The goal is a volume per atom of 23.3 Å³ for Al7As4P3 (C2), within 0.2 Å³. We look for the share of As replaced by Sb that gives it. The runs use PBE in GPAW 26.7.0. Nothing between the listed points is computed. The available settings are 0, 25, 50, 75 and 100 %.

The search begins at 100 %, which gives 25.7 Å³. With the extreme setting yielding an excessive value in the first run, the remaining candidates all lie on a single side. The subsequent calculation at 50 % returns 24.0 Å³. From a straight line through the last two runs, the target sits at roughly 29 %. Running at 25 %, the closest option, gives 23.2 Å³. This is close enough to 23.3 Å³. We are done, after three runs.